## Finding the biaxial strain in the (001) plane that gives Sr2HfSnO6 (P4/m) the wanted volume per atom

For Sr2HfSnO6 (P4/m), we look for the biaxial strain in the (001) plane at which the volume per atom comes to 13.41 Å³, allowing 0.03 Å³ either way. We use PBEsol in GPAW 26.7.0 for each calculation. We can only run the calculations at the following settings: -1, 0, +1 and +2 %. Values in between are not available.

For a start, we try +1 %, which gives 13.62 Å³. The current result is too high. We can use what we know, namely that stretching a crystal usually gives it more volume, to pick -1 % as the next setting. It gives 13.24 Å³. The linear estimate from the last two runs is about -0.1 %. The closest setting we can use is 0 %, which gives 13.43 Å³. We have hit the target of 13.41 Å³ closely enough, so no more runs are needed. In total the search took three runs.